# Looking through crystals that contain tantalum for a given formation energy

Our task is to find, among 15 crystals that contain tantalum, a crystal with a formation energy of -2.8792 eV/atom, within 0.1000 eV/atom. Each candidate gets its own MACE-MPA-0 calculation in MACE.

Earlier calculations tell us the mean nearest-neighbour distance of all the candidates. Let us write them down.

```
candidate,mean nearest-neighbour distance (Å)
Ta2NbCo12Mo (Imm2),2.493
Ta3Al5W2 (P4/mmm),2.783
LuTaO4 (I4_1/amd),1.925
TaNb3Se8 (Cmmm),2.554
Hf3Ta3C4 (P3m1),2.202
TaSiAs (P4/nmm),2.618
TaW2CN2 (Amm2),2.182
BaSr2Ta3O9 (P4/mmm),2.199
TaNbO5 (Pmm2),1.901
TaW2 (Fmmm),2.754
TaNb5N6 (P3m1),1.968
LiTaO3 (C2/c),1.978
TaNb3O8 (Pmmm),2.023
TaW2 (I4/mmm),2.769
Ta7Co6 (R-3m),2.551
```

We lean on a trend from earlier results. In crystals that contain tantalum, the ones with a larger mean nearest-neighbour distance mostly show a higher formation energy, and that tells us where to look.

First up is LuTaO4. It comes out at -3.3357 eV/atom. That is too low, so we pick a crystal with a larger mean nearest-neighbour distance: TaNb3O8, at 2.023 Å, which gives -2.6406 eV/atom. A straight line through the last two results puts the target at a mean nearest-neighbour distance of about 1.989 Å. Of the crystals left, LiTaO3 comes nearest, at 1.978 Å, and gives -2.8258 eV/atom. So this is the crystal we are looking for, and we stop after three runs.